A search was made among 12 crystals of space group Ama2 for a formation energy of -1.056 eV/atom, within 0.040 eV/atom, with each candidate calculated in turn using PBEsol in Quantum ESPRESSO.

Values of the mean nearest-neighbour distance for each candidate were available from earlier calculations and are listed in the following table.

```
candidate   mean nearest-neighbour distance (Å)
ReW2Mo                                     2.56
Cu2HgGeS4                                  2.28
Ni2CuSn                                    2.53
TaNbC2                                     2.25
CuAgHgGeS4                                 2.31
LaZnCo2Ni2                                 2.49
GaCd2AgO4                                  1.99
Ta3CN2                                     2.08
ZnGa2Se4                                   2.40
CoCuAg2                                    2.56
VMnBe                                      2.31
LaMoP3                                     2.44
```

Among crystals of space group Ama2, a larger mean nearest-neighbour distance had been found mostly to go with a higher formation energy in earlier results. The search made use of this trend.

The first calculation, for ReW2Mo, yielded 0.019 eV/atom.

To lower the result, a candidate with a smaller mean nearest-neighbour distance was selected, namely Ta3CN2 (2.08 Å). It gave -1.024 eV/atom.

This crystal matched the target of -1.056 eV/atom, and the search ended after two runs.